The question is at which biaxial strain in the (001) plane the band gap of AlF3 (ReO3 type) reaches 8.78 eV, within 0.03 eV. Calculations with r2SCAN in VASP 6.6.1 answer it. The only settings that can be computed are -2, -1, 0, +1 and +2 %.

The first run is at 0 %. It gives 8.67 eV.

The value so far is too low. The direction of change is not yet known. A run at −1 % is made to find it. It gives 8.78 eV.

This is within the tolerance of the target. The search stops here.